Candidates among crystals that contain chromium for a specified maximum atomic spin moment

This brief looks among 10 crystals that contain chromium for one with a maximum atomic spin moment of 3.19 μB, with a tolerance of 0.05 μB. Runs use PBE in CP2K, one candidate at a time. Structures had been relaxed with LDA prior to these runs.

Known densities of states near the Fermi level from earlier calculations, one per candidate:

\begin{tabular}{lr}
\hline
candidate & DOS within 0.2 eV of the Fermi level (states/eV per atom) \\
\hline
TaNbCr2CN3 (P4mm) & 0.40 \\
MnCrGa2 (Heusler) & 0.55 \\
Cr2CO (R-3m) & 0.91 \\
Cr2SeO (P-4m2) & 0.23 \\
CrSb (NiAs type) & 0.52 \\
Mn2CrGaN (P4/mmm) & 0.78 \\
TaNbCrC3 (I4mm) & 0.33 \\
MnCrGe2 (Heusler) & 0.38 \\
CrCuSe2 (R3m) & 0.11 \\
ZrCr4N5 (I4/mmm) & 0.66 \\
\hline
\end{tabular}

I rely on a trend from earlier results for crystals that contain chromium: those whose density of states near the Fermi level is higher mostly have a maximum atomic spin moment that is smaller. The first candidate is Cr2CO, and its maximum atomic spin moment comes out as 1.48 μB. Since the value falls short, I move to a lower density of states near the Fermi level and choose CrCuSe2 (0.11 states/eV per atom). The result is 3.23 μB. It matches the target of 3.19 μB, and I stop after two runs.